The target was a density of states near the Fermi level of 1.329 states/eV per atom, within 0.030 states/eV per atom, and the candidates were 12 films that contain scandium. I calculated them one at a time with PBE in the unnamed plane-wave code. Values of mean nearest-neighbour distance for all candidates were available from earlier calculations, as follows:

\begin{tabular}{lrrr}
\hline
candidate & crystal structure & film & mean nearest-neighbour distance (Å) \\
\hline
NaY2ScS4(010) & C2/m & 3.9 Å & 2.5928 \\
La3ScGe3(11-20) & P-6m2 & 7.0 Å & 2.8626 \\
ScTaFeCo(110) & P4mm & 6.5 Å & 2.5537 \\
La2ScNbTe2(100) & – & 9 Å, Nb at the surface & 2.9238 \\
LaScTe(100) & P4/nmm & 6.7 Å & 3.1173 \\
La2ScFeO6(11-20) & P-6m2 & 5.7 Å & 2.0194 \\
Sc2VN3(10-10) & – & 8 Å, Sc at the surface & 2.0429 \\
ScAg2(110) & I4/mmm & 7.6 Å & 2.8864 \\
ScSb3Te2Se(11-20) & R3m & 10.4 Å & 2.7845 \\
Sc2Nb2AgAu(010) & Cm & 7.6 Å & 2.7535 \\
ScNbB2(100) & Pmn2\_1 & 9.5 Å & 2.0720 \\
Sc2Ta2GaAs(110) & F222 & 9.1 Å & 2.7445 \\
\hline
\end{tabular}

I relied on a trend seen in earlier results for films that contain scandium: a larger mean nearest-neighbour distance mostly came with a higher density of states near the Fermi level.

The search began with La2ScFeO6(11-20), for which I got 0.211 states/eV per atom. The result fell short, so the next pick was LaScTe(100), which has a larger mean nearest-neighbour distance (3.1173 Å). That gave 1.337 states/eV per atom. With 1.337 states/eV per atom, LaScTe(100) met the target, and I stopped there after two runs.